A screen of crystals of space group Cmmm for a chosen net spin moment per atom

The task: find, among 11 crystals of space group Cmmm, one with a net spin moment per atom of 0.89 μB, to within 0.08 μB. Each candidate is calculated separately with LDA in VASP. The atomic positions and cells were first relaxed with PBEsol. The table lists the density of states near the Fermi level for each candidate. These values come from earlier calculations.

```
candidate  DOS within 0.2 eV of the Fermi level (states/eV per atom)
VCrS4                                                          0.776
CoNiPt2                                                        1.385
Fe2CoRh                                                        1.141
NbCrS4                                                         0.583
Mn3Zn4Au                                                       0.684
Co3Si2Ge                                                       0.958
Mn3Zn4Ni                                                       0.752
Fe2CoIr                                                        1.013
TiVO4                                                          0.497
FeCo                                                           1.111
MnFe3                                                          1.209
```

We use a trend from earlier results. In crystals of space group Cmmm, the net spin moment per atom is mostly larger when the density of states near the Fermi level is higher.

1. The first candidate is Mn3Zn4Ni. Its net spin moment per atom comes out at 1.04 μB.
2. The result is above the target. Next: a crystal with a lower density of states near the Fermi level, namely Mn3Zn4Au (0.684 states/eV per atom). Result: 1.02 μB.
3. Since the result is too high, we choose a crystal with a lower density of states near the Fermi level. This is NbCrS4, at 0.583 states/eV per atom. Its result is 0.36 μB.

The search ends here without a match. The results so far and the search rule place the wanted density of states near the Fermi level between 0.583 states/eV per atom and 0.684 states/eV per atom. No untried candidate falls in that range. The closest result is that of Mn3Zn4Au, at 1.02 μB.